A basal-plane lattice thermal conductivity at 300 K of 14.3 W/(m K), within 2.0 W/(m K), is sought among 13 crystals of three elements, calculating the candidates one by one with r2SCAN in the unnamed code. The table gives the known mean atomic mass of each candidate.

```
candidate  structure  mean atomic mass (u)
Zn2SeS         I-42d                 60.45
AlIn4Sb5         R3m                109.51
AlIn2P3         P3m1                 58.26
Ga6As5P         P3m1                 68.66
HfSiO4      I4_1/amd                 45.10
AlCuSe2        I-42d                 62.12
CuInS2         I-42d                 60.62
Zn5Se4S          R3m                 67.48
SnPb6Te7        R-3m                161.08
SrWO4         I4_1/a                 55.91
Al4GaP5          I-4                 33.25
Ga3In2N5       I-4m2                 50.88
Ge2SiN4          R3m                 32.77
```

The choice is guided by earlier results for crystals of three elements, in which the basal-plane lattice thermal conductivity at 300 K is mostly lower where the mean atomic mass is higher.

The first candidate is HfSiO4, with a basal-plane lattice thermal conductivity at 300 K of 19.3 W/(m K). Since the result is too high, Ga3In2N5 is taken next, with its higher mean atomic mass of 50.88 u. It gives 91.2 W/(m K). Against expectation from the mean atomic mass, the result for Ga3In2N5 lies further from the target. Further candidates follow. Since the result lies above the target, the next candidate should have a higher mean atomic mass. The choice is SnPb6Te7 (161.08 u), giving 0.8 W/(m K). This result is too low, so a crystal with a lower mean atomic mass is taken next: AlIn4Sb5, with a mean atomic mass of 109.51 u. It gives 13.6 W/(m K). This crystal is therefore the one sought, found after four runs.